The question here is at which pressure the volume per atom of Ti2SnPbO6 (P4/mmm) reaches 12.312 Å³, to within 0.020 Å³. We answer it with PET-OMat-S calculations in UPET 0.3.1. Any answer must be taken from the settings that can actually be run, which are 0, 1.5, 3, 4.5 and 6 GPa.

Starting at 0 GPa, the result is 12.418 Å³. The current value is too high. It is known that pressure lowers the volume per atom, so 3 GPa is the sensible next step. The run at 3 GPa gives 12.206 Å³. A straight line through the last two runs reaches the target at about 1.5 GPa. The nearest available setting is 1.5 GPa, which gives 12.310 Å³. This meets the target of 12.312 Å³ within the tolerance, so no further runs are needed.

The runs mentioned on this page are tabulated below in the sequence they were done.

```
pressure (GPa),volume per atom (Å³)
0,12.418
3,12.206
1.5,12.310
```